Which of 12 crystals that contain oxygen has a density of 6.0 g/cm³, within 0.1 g/cm³? We calculate the density one candidate at a time with PET-MAD-S 1.6+D3(BJ) in UPET 0.3.1.

The candidates and their mean atomic mass, which is known in advance, are as follows.

```
candidate  structure  mean atomic mass (u)
MgZn3O4         Amm2                  35.6
TiTeO4          Cmmm                  39.9
HfSiO4         I-4m2                  45.1
SnPb3O4           Pm                 100.5
InAgW2O8        P2/c                  59.9
AgBiCl2O        Cmcm                  80.7
CsNbWO6         Imma                  56.2
AlInO3           R3c                  38.0
HfSi2SnO8       Cmmm                  40.1
NaV2HO6           R3                  22.2
In2O3           R-3c                  55.5
LaNbO4          C2/c                  49.3
```

Among crystals that contain oxygen, a higher mean atomic mass has mostly gone with a higher density in earlier results, which helps us decide what to try.

The search begins with AgBiCl2O, which gives 6.4 g/cm³.

Since the result is above the target, we pick a crystal with a lower mean atomic mass, namely CsNbWO6 (56.2 u). It gives 6.0 g/cm³.

This crystal is the one we were looking for, and the search stops here.